**Selecting a crystal from crystals of space group Fm-3m that contain oxygen by its Debye temperature**

The aim is to find, among 14 crystals of space group Fm-3m that contain oxygen, a crystal with a Debye temperature of 441.3 K, accepted within 10.0 K. Each candidate is calculated separately with MACE-MPA-0, using MACE 0.3.16. Each candidate's mean atomic mass is already known. The table below lists these values.

| candidate | mean atomic mass (u) |
|---|---|
| La2AlFeO6 | 46 |
| FeRuPb2O6 | 67 |
| KLaTi2O6 | 37 |
| Sr2ZrPbO6 | 57 |
| NaSr2BrO6 | 37 |
| SrSn2PbO6 | 63 |
| K2TaNbO6 | 45 |
| Sr2SnPbO6 | 60 |
| BaGe2PbO6 | 59 |
| KYHf2O6 | 58 |
| Sr2TiSnO6 | 44 |
| Ba2ZrSnO6 | 58 |
| Ca2AlRuO6 | 30 |
| Sr2LiReO6 | 46 |

In earlier results for crystals of space group Fm-3m that contain oxygen, the Debye temperature mostly falls as the mean atomic mass rises, so that a higher mean atomic mass goes with a lower Debye temperature. The candidates are chosen accordingly.

The first crystal to be calculated is BaGe2PbO6, and the result is 485.1 K. Because the value is too high, the search turns to SrSn2PbO6, which has a higher mean atomic mass (63 u). The calculation gives 445.8 K. With this result inside the tolerance, the crystal is identified, and the workflow stops after two runs.